Our target is a band gap of 0.21 eV for BaSnO3 (cubic perovskite), with a tolerance of 0.01 eV. The quantity to vary is the strain along [001] under uniaxial stress. Calculations are done with rev-vdW-DF2 in CP2K 2026.2. Runs are possible only at the settings -1, 0, +1 and +2 %.

A first calculation at 0 % yields 0.35 eV. We are above the target. To find the direction, we make a second run at −1 %. It yields 0.40 eV. A straight line through the last two runs reaches the target at about +2.8 %. The nearest available setting is +2 %. It gives 0.21 eV. The tolerance is met. The search took three runs.